We look for a crystal with an effective hole mass of 1.535 mₑ, give or take 0.050 mₑ, among 11 crystals of three elements. The effective hole mass is computed for one candidate after another, with PBE in FLEUR. The geometries come from an earlier relaxation with r2SCAN. Below is the minimum direct gap of each candidate, as found in earlier calculations.

```
candidate            minimum direct gap (eV)
LaScO3 (P3m1)                           3.75
LaYO3 (R-3c)                            4.32
ZrSO (half-Heusler)                     1.58
KAgBr2 (P-3m1)                          2.37
BaClF (P4/nmm)                          5.43
BeHgS2 (R3m)                            0.85
RbLiH2 (P4/mmm)                         1.97
Sc2InN3 (P-3m1)                         2.10
ScTlSe2 (R-3m)                          1.10
Ca2ZnP2 (I4/mmm)                        1.18
BaAg2S2 (I4/mmm)                        1.03
```

For crystals of three elements, earlier calculations suggest that the minimum direct gap and the effective hole mass tend to rise together: a larger minimum direct gap mostly means a larger effective hole mass. That guides which candidate to try.

First up is Sc2InN3, with an effective hole mass of 0.409 mₑ. Below the target. BaClF has a larger minimum direct gap, 5.43 eV, and gives 1.552 mₑ. That fits the target of 1.535 mₑ, so this crystal is the answer.